# Identification of a crystal with a prescribed minimum direct gap among crystals that contain sulfur

Among 12 crystals that contain sulfur, a crystal with a minimum direct gap of 1.29 eV within 0.10 eV is sought. The candidates are calculated one after another with HSE03 in VASP. The crystal structures had previously been relaxed with LDA. Known values of the mean atomic mass for the candidates are collected in the following table.

| candidate | structure | mean atomic mass (u) |
|---|---|---|
| BiSb3Te4S2 | Cm | 115 |
| Lu2ScGaS6 | P-6m2 | 66 |
| ZnS | wurtzite | 49 |
| InPS4 | I-4 | 46 |
| HgPbTeS | R3m | 142 |
| MgS | wurtzite | 28 |
| BiPS4 | I-4 | 61 |
| CdS | wurtzite | 72 |
| ScPS4 | I-4 | 34 |
| La2S3 | Pnma | 75 |
| ZrHf2TiS8 | P-42m | 63 |
| HgS | wurtzite | 116 |

Among crystals that contain sulfur, a higher mean atomic mass has been found in earlier results to go mostly with a smaller minimum direct gap, and the selection was guided accordingly. The search is begun with HgS, giving 0.37 eV. The value is too low, and La2S3, having a lower mean atomic mass of 75 u, is therefore examined. It gives 1.39 eV. This crystal is therefore the one that was sought, and the search was concluded after two runs.